The task is to identify, among 15 crystals of space group Fm-3m, one with a volume per atom of 10.626 Å³ within 0.700 Å³. Calculations with PET-OMAD-S in UPET are carried out for one candidate at a time. Each candidate's mean atomic mass, known beforehand, is given in the following table.

\begin{tabular}{lr}
\hline
candidate & mean atomic mass (u) \\
\hline
AuPt7 & 195.32 \\
NaTl2RhF6 & 64.86 \\
Sr2GaSbO6 & 46.27 \\
ScTaGe2S6 & 56.35 \\
LiW2O6 & 52.29 \\
Cs2WCl6 & 73.60 \\
YB12 & 16.82 \\
Li3Ag & 32.17 \\
Ta3Au & 184.95 \\
Ba2ZrGeO6 & 53.45 \\
K2AgBiI6 & 115.64 \\
Cs2TaNbS6 & 73.20 \\
Li3Pb & 57.00 \\
Ca2LiOsO6 & 37.33 \\
Cs2YAgCl6 & 67.53 \\
\hline
\end{tabular}

The choice among the candidates draws on earlier results for crystals of space group Fm-3m, in which those with a higher mean atomic mass mostly also have a larger volume per atom.

The first candidate is YB12, whose volume per atom comes out as 7.980 Å³. As the value is too low, the search moved to a higher mean atomic mass, taking Ca2LiOsO6 (37.33 u). The outcome was 10.995 Å³. This identifies the crystal sought, and no further candidates need to be examined.